### Determination of the biaxial strain in the (0001) plane that yields a prescribed Fermi velocity in Co2RhRu (P3m1)

The aim is a Fermi velocity of 3.73 ×10⁵ m/s for Co2RhRu (P3m1), with a tolerance of 0.01 ×10⁵ m/s. The required biaxial strain in the (0001) plane is located by a series of PW91 calculations in FLEUR. The calculations were carried out on structures that had already been relaxed with PBEsol. The settings considered here are restricted to -1.5, -0.75, 0, +0.75 and +1.5 %.

A first calculation at 0 % gives 3.66 ×10⁵ m/s.
As the value lies below the target and one run alone does not indicate the trend, +1.5 % is tried next, giving 3.59 ×10⁵ m/s.
A linear estimate from the last two runs places the target near -1.50 %. The closest setting available is -1.5 %, and it yields 3.73 ×10⁵ m/s.
The target is thus reached within the tolerance, and the search was completed after three runs.

In the table below, the runs are reproduced in the order in which they were made.

```json
[
  {"strain (%)": 0, "mean Fermi velocity (×10⁵ m/s)": 3.66},
  {"strain (%)": 1.5, "mean Fermi velocity (×10⁵ m/s)": 3.59},
  {"strain (%)": -1.5, "mean Fermi velocity (×10⁵ m/s)": 3.73}
]
```